# Finding the pressure at which MgSn5O6 (Pm) reaches a target volume per atom

Target: a volume per atom of 15.910 Å³ for MgSn5O6 (Pm), within 0.100 Å³. Setting to vary: pressure. Each value is calculated with PBE+D3(BJ) in GPAW. Runs are possible only at 0, 2.5, 5 and 7.5 GPa.

The first run is at 0 GPa. It gives 18.026 Å³.

The value so far is too high. Since pressure lowers the volume per atom, the next setting is 5 GPa. It gives 15.953 Å³.

This is within the tolerance. The search ends after two runs.